**Searching films with (001) faces for a target ionisation energy**

Which of 9 films with (001) faces has an ionisation energy of 3.9 eV, within 0.1 eV? We calculate the ionisation energy one candidate at a time with PBE in VASP 6.6.1.

For each candidate, we already know the band gap from previous calculations. The table collects these values.

```
candidate    crystal structure              film  band gap (eV)
HfTiO4(001)             P2_1/c             7.8 Å           2.41
Nb3N5(001)                Cmcm            10.3 Å           0.91
LiH(001)             rock salt            10.1 Å           2.34
Ag2CO3(001)             P2_1/m             5.0 Å           1.50
ZnP2O6(001)               C2/c             9.5 Å           2.42
Ge5Sn(001)                C2/m  10.7 Å, H-capped           0.48
NaTmO2(001)           I4_1/amd            10.3 Å           0.29
MgO(001)                 Pm-3n             6.6 Å           0.39
LiCl(001)            rock salt            10.3 Å           5.86
```

Among films with (001) faces, a larger band gap mostly goes with a higher ionisation energy, according to earlier results. This guides which candidate we try.

For MgO(001), the first candidate, we get 4.2 eV. Since the value is too high, we try NaTmO2(001), which has a smaller band gap (0.29 eV). It gives 3.9 eV. This crystal matches the target of 3.9 eV, and the search ends.